Here the question was which of 12 crystals of two elements reaches a minimum direct gap of 5.648 eV, to within 0.200 eV. The candidates were done one after another with PBEsol in the unnamed code.

From earlier calculations, the formation energy of each candidate is already known:

| candidate | formation energy (eV/atom) |
|---|---|
| Al2O3 (Cmcm) | −2.835 |
| CaF2 (Pnnm) | −3.893 |
| SiO2 (C222_1) | −2.851 |
| GaP (zinc blende) | −0.410 |
| Al2O3 (R-3c) | −3.099 |
| GaP (wurtzite) | −0.402 |
| Ta2O5 (Pbam) | −2.788 |
| YN (P6_3/mmc) | −1.723 |
| Mg2C3 (C2/m) | 0.201 |
| AgP2 (P2_1/c) | −0.044 |
| CuP2 (P2_1/c) | −0.159 |
| ZnSe (P6_3mc) | −0.668 |

Among crystals of two elements, a higher formation energy has mostly gone with a smaller minimum direct gap in earlier results. I used that to guide the choice. The search begins with CuP2. Its minimum direct gap is 0.794 eV. This is less than the target, which points toward a lower formation energy. Al2O3 (R-3c), with −3.099 eV/atom, gives 6.030 eV. A linear estimate from the last two runs gives a formation energy of roughly −2.885 eV/atom. The nearest crystal still available is SiO2 (−2.851 eV/atom), with a result of 5.616 eV. This crystal is the answer, since its result is within the tolerance of the target.